**Search among films that contain potassium for a set band gap**

Among 11 films that contain potassium, one with a band gap of 2.81 eV (tolerance 0.20 eV) is sought. The band gap is calculated candidate by candidate using r2SCAN in the unnamed plane-wave code.

For reference, the table below lists the mean nearest-neighbour distance of every candidate from previous calculations.

| candidate | crystal structure | film | mean nearest-neighbour distance (Å) |
|---|---|---|---|
| KNa2AsO4(100) | I-42m | 8.6 Å | 1.95 |
| KNa2SbS4(001) | I-42m | 7.8 Å | 2.58 |
| KAg2AsO4(100) | I-42m | 14.7 Å | 1.97 |
| Cs3K2AgSb2(10-10) | R-3m | 8.9 Å | 3.24 |
| KLaHf2O6(100) | I-42m | 5.7 Å | 2.10 |
| KSrCO3F(11-20) | P-6m2 | 10.5 Å | 1.82 |
| KAuS(100) | Cmcm | 15.7 Å | 2.61 |
| K2TiF6(10-10) | P-3m1 | 19.8 Å | 2.07 |
| KNaSe(110) | half-Heusler | 10.3 Å | 2.99 |
| K2O(110) | antifluorite | 9.0 Å | 2.65 |
| KHg2(100) | Imma | 7.6 Å | 3.25 |

Earlier results for films that contain potassium show that those with a larger mean nearest-neighbour distance mostly have a smaller band gap, which guides the choice of candidate.

KAuS(100) is tried first and gives 2.39 eV. The result falls short of the target, so a crystal with a smaller mean nearest-neighbour distance is needed. KNa2SbS4(001), with 2.58 Å, gives 2.88 eV. This is the crystal being sought, so the search ends here.